The question for NiPd2RuSi4 (Pm) is at which strain along [100] under uniaxial stress its volume per atom reaches 13.971 Å³, within 0.009 Å³. I am answering it with PBE calculations in CP2K. I can only run calculations at the following settings: -2.4, -1.2, 0, +1.2 and +2.4 %.

At 0 % I get 14.025 Å³. The value so far was too high. Since stretching a crystal usually gives it more volume, I moved to -1.2 %, on the side this points to, and obtained 13.997 Å³. From a straight line through the two most recent points, the target should be near -2.3 %. Running at -2.4 %, the closest available setting, gives 13.952 Å³. I found no setting that works. The target of 13.971 Å³ falls between the results for -2.4 % and -1.2 %, and there is no available setting between these two. Both results miss the tolerance. The closest is -2.4 %, at 13.952 Å³. Interpolating linearly, I estimate that the target would be reached at about -1.9 %.